Which biaxial strain in the (100) plane gives Co2RhRu (C2/m) a density of 10.35 g/cm³ within 0.03 g/cm³? Calculations with PET-OMat-S in UPET answer this. Only -1, 0, +1 and +2 % can be used as settings for the runs.

Starting from 0 % gives 10.68 g/cm³.

The current value is too high. It is known that stretching a crystal usually lowers its density. Accordingly, +2 % comes next and yields 10.36 g/cm³. The tolerance is met, and the search concludes.